The task is to identify which of 11 crystals of four elements has a volume per atom within 0.4 Å³ of 10.7 Å³, calculating the volume per atom with PBE+D3(BJ) in VASP 6.6.1 for one candidate at a time. The mean atomic mass of each candidate is known in advance:

| candidate | mean atomic mass (u) |
|---|---|
| Zn4TeSe2S (P3m1) | 72.39 |
| Ta2PdBr3N3 (Cm) | 83.34 |
| TaWSe2S2 (Pm) | 97.81 |
| CaLi2ZrO4 (P-3m1) | 26.15 |
| YTaSe3S3 (Pm) | 75.37 |
| Al4AsPN2 (Imm2) | 30.23 |
| ZrHfSe3S (P3m1) | 89.78 |
| Pt3Te3Se2S (P3m1) | 128.67 |
| NaLiNbSe2 (P3m1) | 56.16 |
| LiScH2F2 (R3m) | 15.32 |
| GaB5PN5 (Cm) | 18.73 |

Within crystals of four elements, earlier results link a higher mean atomic mass to a larger volume per atom in most cases. Candidates are chosen with this in mind.

For YTaSe3S3, the first candidate, the volume per atom comes out at 21.2 Å³. Since the value is above the target, the next candidate has a lower mean atomic mass: LiScH2F2 at 15.32 u, giving 10.4 Å³. This value matches the target of 10.7 Å³ within the tolerance, so the search ends with this crystal.